Which of 9 crystals of space group Pmmm has a band gap of 4.540 eV within 0.200 eV? Band gap is calculated one candidate at a time with HSE06@PBE in GPAW. Crystal structures relaxed with PBE before these calculations. Already known mean atomic mass per candidate:

```
candidate    mean atomic mass (u)
CsPbIF2                       101
Rb2Sn2I3Cl3                    90
BaSrZrSnO6                     53
HfSn3O8                        55
CsPbICl2                      108
Cs2Sn2I3Br3                   112
CsPbIBr2                      125
Si3GeO8                        24
Si2SnPbO8                      43
```

In earlier results for crystals of space group Pmmm, mean atomic masses and band gaps mostly move in opposite directions: a higher mean atomic mass usually means a smaller band gap. This guides the choice.

First candidate: Rb2Sn2I3Cl3, 0.657 eV. Since the result falls short, the next pick has a lower mean atomic mass: Si3GeO8 at 24 u, yielding 5.649 eV. Linear estimate for mean atomic mass: about 39 u. Next Si2SnPbO8, the nearest remaining at 43 u: 1.799 eV. No match found. The wanted crystal should have a mean atomic mass from 24 u to 43 u, and none of the remaining candidates lies there. The nearest result was that of Si3GeO8, 5.649 eV.